Here I determine, with G0W0@PBE calculations in ABINIT, the strain along [11-20] under uniaxial stress at which AlN (wurtzite) has a band gap of 5.58 eV within 0.01 eV. The geometries used here had been relaxed with PBE in advance. The available settings are -1, 0, +1 and +2 %, and I have no runs between them.

At 0 %, the first result is 5.50 eV. This is below the target, and one run does not show which way to move. A second run at +1 % gives 5.42 eV. A straight line through the last two runs reaches the target at about -1.0 %. The nearest available setting is -1 %, which gives 5.58 eV. It meets the target of 5.58 eV within the tolerance, so I made no further runs.